**Choice of the share of Cl replaced by Br for a wanted density in ZrHfCl8 (P2)**

The density of ZrHfCl8 (P2) is to be brought to 3.931 g/cm³, within 0.060 g/cm³. The required share of Cl replaced by Br is found by runs with optB88-vdW, done in CP2K 2026.2. Only the settings 0, 37.5, 50, 87.5 and 100 % are available for runs.

The search is started at 0 %. The result is 3.413 g/cm³.
Too low a value was returned by the first run. That run had been made at an extreme setting. For this reason the remaining candidates all lie on one side, and 50 % is taken next. The result is 4.079 g/cm³.
From a linear estimate, the target is expected near 39 %. So 37.5 % is used, as the closest setting. The result is 3.916 g/cm³.
The target of 3.931 g/cm³ is therefore reached within the tolerance. The search stops here.

All runs described above are listed below in the order in which they were made.

```
share replaced (%),density (g/cm³)
0,3.413
50,4.079
37.5,3.916
```